At which pressure does the change in volume per atom of NbAl6W (P4/mmm) come to -5.3 %? The tolerance is 0.3 %. Runs are done with rev-vdW-DF2 in CP2K 2026.2. The available settings are 4, 8, 12 and 16 GPa. No others can be run.

Run 1, at 12 GPa: -7.4 %. The value lies below the target. A second run at 4 GPa should show the direction. It gives -2.8 %. The last two points on a straight line give about 8.3 GPa for the target. The run goes to 8 GPa, the nearest option, and gives -5.3 %. This lies within the tolerance. The search ends.

Below is the full list of runs, kept in the order they were made.

| pressure (GPa) | change in volume (%) |
|---|---|
| 12 | -7.4 |
| 4 | -2.8 |
| 8 | -5.3 |